This entry determines, by PBE calculations in CP2K, the biaxial strain in the (0001) plane at which Ge3Sn (P-3m1) attains a mean nearest-neighbour distance of 2.5439 Å within 0.0010 Å. I can only run calculations at the following settings: 0, +1.5, +3 and +4.5 %.

At +1.5 % the result is 2.5541 Å.

The value so far is too high. Since stretching a crystal usually moves its atoms apart, I move to 0 %, which gives 2.5441 Å. This result lies close enough to 2.5439 Å, and the search ends after two runs.